The aim is to find, among 12 crystals that contain indium, a crystal whose band gap is 0.367 eV to within 0.070 eV. Candidates are calculated one after another using r2SCAN in VASP 6.6.1.

Earlier calculations provide the volume per atom for every candidate, as given in the following table.

| candidate | structure | volume per atom (Å³) |
|---|---|---|
| In2Pb | antifluorite | 32.789 |
| Ga3In2As5 | Cm | 24.936 |
| InAlSb2 | P-4m2 | 32.218 |
| Y2AlInN4 | Pmm2 | 12.678 |
| Al2Ga5InSb2P6 | Fmm2 | 22.889 |
| GaIn3As3P | Pm | 26.280 |
| Al2GaInAs3P | Pm | 23.440 |
| In4Au4Sn3Sb | Pm | 24.665 |
| Sc3InO6 | Cm | 12.432 |
| InCuPdBi | P3m1 | 20.566 |
| Al2Ga3In5Sb10 | Pm | 32.064 |
| AlIn4BBi4P2 | C222 | 29.749 |

Earlier results for crystals that contain indium show that those with a larger volume per atom mostly have a smaller band gap. This relation guides the choice of the next candidate.

Al2Ga3In5Sb10 is calculated first. Its band gap is 0.254 eV. The value lies below the target. Moving to a smaller volume per atom, the next choice is AlIn4BBi4P2 (volume per atom: 29.749 Å³), with the result 0.000 eV. The value for AlIn4BBi4P2 runs counter to the rule of thumb, moving away from the target. Volume per atom is therefore not the sole guide, and further candidates are considered. Since the value falls short of the target, the next candidate has a smaller volume per atom. This is GaIn3As3P (26.280 Å³), which yields 0.396 eV. This is the crystal that was sought, and the search ends here.